The target is a mean nearest-neighbour distance of 2.7068 Å for ZnCd5Te3Se3 (Cm), with a tolerance of 0.0006 Å. We vary the share of Cd replaced by Hg and calculate each setting with SevenNet-l3i5 in SevenNet. Keep in mind that calculations can be run only at 0, 20, 60, 80 and 100 %, so the answer has to be one of these settings.

We start at 0 % and obtain 2.6967 Å. Because the first run already sat at the end of the range and came out too low, every remaining setting lies on one side of it. We therefore continued with 20 % and obtained 2.6985 Å. Still short of the target, though the direction is right. A run at 80 % gives 2.7066 Å. That is close enough to the target of 2.7068 Å, and the search stops after three runs.